### Finding the pressure at which KCoF3 (P4/mmm) reaches a target change in volume per atom

We determine at what pressure the change in volume per atom of KCoF3 (P4/mmm) comes to -4.591 % within a tolerance of 0.200 %. The calculations are carried out with PBEsol in GPAW. Within the present set of calculations, the setting can take only the values 1.5, 3, 4.5 and 6 GPa, and values in between are not accessible.

We begin at 1.5 GPa, where the calculation yields -1.676 %.

The extreme setting used in the first run produced a value that was too high, which leaves only one side of the range open. The run with 4.5 GPa follows and gives -4.615 %.

At 4.5 GPa the result of -4.615 % satisfies the target of -4.591 %, and no further runs are needed. In total, two runs were made.

If the runs are interpolated, the setting at which the value is exactly -4.591 % comes to about 4.48 GPa.